# Finding a crystal with a chosen Fermi velocity among crystals of space group F-43m

Which of 8 crystals of space group F-43m has a Fermi velocity of 9.7 ×10⁵ m/s, within 0.1 ×10⁵ m/s? To find out, the Fermi velocity was calculated for one candidate after another with vdW-DF-cx in SIESTA. Values of the mean nearest-neighbour distance from earlier calculations are available for all the candidates and are listed in the table.

| candidate | mean nearest-neighbour distance (Å) |
|---|---|
| LiMgPtSn | 2.809 |
| Li2InNi | 2.684 |
| Li2InPd | 2.766 |
| Li2GaRh | 2.593 |
| Li2InPt | 2.757 |
| LiMgPdSn | 2.814 |
| TaIrWMo | 2.737 |
| Li2AlRh | 2.602 |

In earlier results for crystals of space group F-43m, the mean nearest-neighbour distance and the Fermi velocity mostly rise together, with a larger mean nearest-neighbour distance going with a higher Fermi velocity, and this guided the choice.

For the first candidate, Li2AlRh, the Fermi velocity is 7.8 ×10⁵ m/s. Since the result is too low, I moved to TaIrWMo, whose mean nearest-neighbour distance is larger at 2.737 Å, and this gives 3.6 ×10⁵ m/s. Contrary to the rule of thumb, TaIrWMo is further from the target, so other factors besides the mean nearest-neighbour distance must play a part. The search continues. Since the result is too low, I moved to LiMgPdSn, whose mean nearest-neighbour distance is larger at 2.814 Å, and this gives 9.8 ×10⁵ m/s. This is close enough to 9.7 ×10⁵ m/s to meet the tolerance, so this crystal is the one that was wanted.